We look for the biaxial strain in the (100) plane at which TlCu2Se2 (I4/mmm) has a volume per atom of 19.96 Å³. A difference of 0.06 Å³ is allowed. The runs use PBEsol in VASP. The choice is limited to -2.4, -1.2, 0, +1.2 and +2.4 %. A run at a setting in between is not possible.

We start at +1.2 %. The result is 20.49 Å³. The last run gives a value that is too high. The next setting follows from the fact that stretching a crystal usually gives it more volume. It is −1.2 %, and it gives 19.93 Å³. This is close enough to 19.96 Å³. The search ends after two runs.